The task is to find the share of C replaced by Ge at which SiC (zinc blende) has a mean nearest-neighbour distance of 2.4192 Å, within 0.0300 Å. Calculations with PBEsol in GPAW provide the answer. Only the settings 0, 37.5, 50, 87.5 and 100 % are available for runs.

Run one uses 87.5 % and returns 2.2621 Å. Too low, and with only one point you cannot tell the direction. The next run, at 100 %, gives 2.4063 Å. The value is within the tolerance, and the search ends after two runs.